Among 13 crystals that contain indium, I looked for one with a band gap of 2.40 eV to within 0.09 eV, running PBE+D3(BJ) in CP2K 2026.2 on one candidate after the other. All geometries come from an earlier relaxation with PBEsol. For each candidate the mean atomic mass is already available, as listed here.

\begin{tabular}{lrr}
\hline
candidate & structure & mean atomic mass (u) \\
\hline
In4Sb2AsP & Cm & 101 \\
InCuPCl & I2\_12\_12\_1 & 61 \\
Ga2InP3 & R3 & 58 \\
GaInP2 & Pmn2\_1 & 62 \\
Al3GaIn2N6 & Cm & 39 \\
In2PN & Pmc2\_1 & 69 \\
AlGaIn2Sb4 & P3m1 & 102 \\
Ga2InSb3 & R3 & 103 \\
In2SiGeO7 & Cm & 40 \\
SrIn4 & I4/mmm & 109 \\
In2B2Bi3P & Pmm2 & 114 \\
Al3In2BN6 & P1 & 34 \\
In2S3 & R-3c & 65 \\
\hline
\end{tabular}

The choice follows a trend seen in earlier results for crystals that contain indium: those with a higher mean atomic mass mostly have a smaller band gap.

First up is InCuPCl. Its band gap comes out at 0.33 eV.

Since the value falls short, a candidate with a lower mean atomic mass comes next. That is Al3In2BN6 (34 u), which gives 2.36 eV.

The value is acceptably close to 2.40 eV, which makes this crystal the answer.